Identifying a crystal with a prescribed transverse speed of sound among crystals that contain strontium

To find a crystal among 10 crystals that contain strontium whose transverse speed of sound equals 2.543 km/s within 0.030 km/s, we calculated the transverse speed of sound candidate by candidate using PET-OMAD-S+D3(BJ) in UPET 0.3.1. The following table gives, for each candidate, the mean nearest-neighbour distance known from earlier calculations.

| candidate | structure | mean nearest-neighbour distance (Å) |
|---|---|---|
| Na4SrCaV8O24 | P422 | 1.7918 |
| SrCaAsBr | P4/mmm | 2.9933 |
| NaSrIn3P4 | P-43m | 2.6176 |
| Sr2Ca2AsPBr2 | I4/mmm | 2.9504 |
| Sr2SeS | P4/mmm | 3.0035 |
| BaSrZnMoO6 | F-43m | 2.1039 |
| SrS | rock salt | 2.9476 |
| SrSe | rock salt | 3.0556 |
| Sr4SeS3 | Pm-3m | 2.9760 |
| SrSnO3 | cubic perovskite | 2.1839 |

Since earlier results for crystals that contain strontium show that a lower transverse speed of sound is mostly found where the mean nearest-neighbour distance is larger, the search was directed accordingly. For the first candidate, SrS, we obtain a transverse speed of sound of 2.984 km/s. This is above the target, so we turned to a crystal with a larger mean nearest-neighbour distance, namely SrSe (3.0556 Å), which gives 2.463 km/s. Going by a linear estimate through the last two results, the target lies at a mean nearest-neighbour distance near 3.0390 Å. Among the remaining crystals, Sr2SeS is closest with 3.0035 Å, and it gives 2.685 km/s. Taken together with the rule that guided the search, the results so far place the desired crystal at a mean nearest-neighbour distance between 3.0035 Å and 3.0556 Å. None of the candidates that remain untried falls within this interval, so the search ends here without a match. The closest value obtained was that of SrSe, at 2.463 km/s.